We sought the strain along [100] under uniaxial stress at which the volume per atom of TiTaSi4 (F222) reaches 14.363 Å³, within 0.020 Å³, using PBEsol calculations in VASP 6.6.1. Only the settings 0, +1.5, +3 and +4.5 % can be computed.

The initial run at +4.5 % resulted in 14.503 Å³. So far the result is too high. It is known that stretching a crystal usually gives it more volume. The search therefore moves to +3 %. There the value is 14.354 Å³. This meets the tolerance. In total, the search required two runs. From interpolation between the runs, exactly 14.363 Å³ corresponds to about +3.09 %.